We want to find the strain along [0001] under uniaxial stress at which MnGeO3 (R-3) has a density of 5.535 g/cm³, give or take 0.007 g/cm³. To find it, we run rigid-ion Morse calculations in LAMMPS 22 Jul 2025. The available settings are limited to -2, -1, 0, +1 and +2 %.

Our first try is at +2 %, which gives 5.461 g/cm³. Our current value is too low, and stretching a crystal usually lowers its density. The search therefore moves to 0 %, which gives 5.536 g/cm³. The result is close enough to the target, so we are done after two runs.